Pressure required for a target volume per atom of IrMoSiGe (Pmm2)

Target: a volume per atom of 14.3 Å³ for IrMoSiGe (Pmm2), within 0.1 Å³, set by pressure. Runs use PBE in VASP 6.6.1. The choice of setting is restricted to 0, 3, 6 and 9 GPa.

First run: 6 GPa, with 13.9 Å³. The value so far is too low. Since pressure lowers the volume per atom, the next setting is 3 GPa, which gives 14.1 Å³. The last two runs, joined by a straight line, reach the target at about 0.0 GPa. The run at 0 GPa, the nearest setting, yields 14.3 Å³. The target 14.3 Å³ is met within the tolerance, which ends the search after three runs.